Selecting among films with (100) faces by surface energy

This section identifies which of 11 films with (100) faces reaches a surface energy of 1.9 J/m² to within 0.1 J/m². Each candidate is calculated in turn with PET-OMat-S+D3(BJ) in UPET. The following table lists the mean nearest-neighbour distance of the candidates, taken from earlier calculations.

<table>
<tr><th>candidate</th><th>crystal structure</th><th>film</th><th>mean nearest-neighbour distance (Å)</th></tr>
<tr><td>SiGeO4(100)</td><td>P-42_1m</td><td>8.7 Å</td><td>1.7752</td></tr>
<tr><td>Al2InP3(100)</td><td>I-4m2</td><td>5.9 Å</td><td>2.3880</td></tr>
<tr><td>Zn2SeS(100)</td><td>Pmn2_1</td><td>3.9 Å</td><td>2.3014</td></tr>
<tr><td>Na3VO4(100)</td><td>I-42m</td><td>7.5 Å</td><td>1.9137</td></tr>
<tr><td>K2NiAs2(100)</td><td>Cmcm</td><td>12.8 Å</td><td>2.7151</td></tr>
<tr><td>B3PN2(100)</td><td>Imm2</td><td>4.1 Å</td><td>1.5786</td></tr>
<tr><td>Ga6Sb2AsP3(100)</td><td>C2</td><td>6.1 Å</td><td>2.4127</td></tr>
<tr><td>ZnCl2(100)</td><td>Pna2_1</td><td>12.8 Å</td><td>2.2298</td></tr>
<tr><td>Ga2In3P5(100)</td><td>C2</td><td>9.0 Å</td><td>2.4359</td></tr>
<tr><td>HgCdTe2(100)</td><td>Pmn2_1</td><td>4.6 Å</td><td>2.7730</td></tr>
<tr><td>GaIn2SbAs2(100)</td><td>Imm2</td><td>8.6 Å</td><td>2.5640</td></tr>
</table>

The choice of candidates follows a trend from earlier results for films with (100) faces: a larger mean nearest-neighbour distance mostly comes with a lower surface energy.

We start with HgCdTe2(100), which gives 0.3 J/m².

To raise the result, we select SiGeO4(100), with a smaller mean nearest-neighbour distance of 1.7752 Å. Its value is 1.3 J/m².

Since the result falls short of the target, the next candidate has a smaller mean nearest-neighbour distance. This is B3PN2(100) (1.5786 Å), which gives 1.9 J/m².

The value for B3PN2(100), 1.9 J/m², meets the target of 1.9 J/m² after three runs.